We want a crystal with an ionisation energy of 3.293 eV, to within 0.100 eV, from a list of 10 films that contain nickel. The calculations, with r2SCAN+rVV10 in the unnamed plane-wave code, go one candidate at a time. Earlier calculations already provide the mean nearest-neighbour distance of each candidate, as listed below.

| candidate | crystal structure | film | mean nearest-neighbour distance (Å) |
|---|---|---|---|
| LaNiBi(110) | half-Heusler | 4.7 Å | 2.4950 |
| SrNiO3(10-10) | P6_3mc | 9.3 Å | 1.9983 |
| BaNiF6(11-20) | R-3m | 11.0 Å | 1.8940 |
| Y2ZnNiO6(11-20) | R-3 | 8.1 Å | 1.9365 |
| LiNiSO(11-20) | P3m1 | 6.0 Å | 1.9287 |
| MgNiO3(0001) | R-3 | 4.5 Å | 1.8606 |
| TiNiGe(110) | half-Heusler | 7.9 Å | 2.3594 |
| NiAsO4(110) | I4_1md | 13.2 Å | 1.8028 |
| HfNiGe(110) | half-Heusler | 8.2 Å | 2.4371 |
| NbNiO4(010) | P2/c | 10.9 Å | 1.8761 |

Previous results for films that contain nickel point to a pattern. Those with a larger mean nearest-neighbour distance tend to have a lower ionisation energy, and this pattern steers the search.

1. For NbNiO4(010), tried first, the ionisation energy is 7.960 eV.
2. This is too high, so the next candidate should have a larger mean nearest-neighbour distance: HfNiGe(110), with 2.4371 Å. It gives 4.226 eV.
3. The result is above the target. Turning to a crystal with a larger mean nearest-neighbour distance, we pick LaNiBi(110) (2.4950 Å) and get 3.314 eV.

That result lies within the tolerance, which makes this crystal the one being sought. The search ends after three runs.